## Search over biaxial strain in the (0001) plane for the maximum atomic spin moment of NbCrSiC (R3m)

Which biaxial strain in the (0001) plane brings the maximum atomic spin moment of NbCrSiC (R3m) to 0.44 μB, within 0.01 μB? PBEsol calculations in GPAW 26.7.0 are made at several settings to find out. Runs are available only at -1, 0, +1 and +2 %.

A first calculation at 0 % yields 0.34 μB. The value is below the target. To find the direction, a second run is made at -1 %, giving 0.25 μB. By a straight line through the two latest values, the target lies at about +1.1 %. At +1 %, the nearest setting, the result is 0.38 μB. A linear estimate from the last two results puts the target near +1.9 %. The closest setting is +2 %, which gives 0.44 μB. The value is close enough to the target, so no further run is needed. The search took four runs.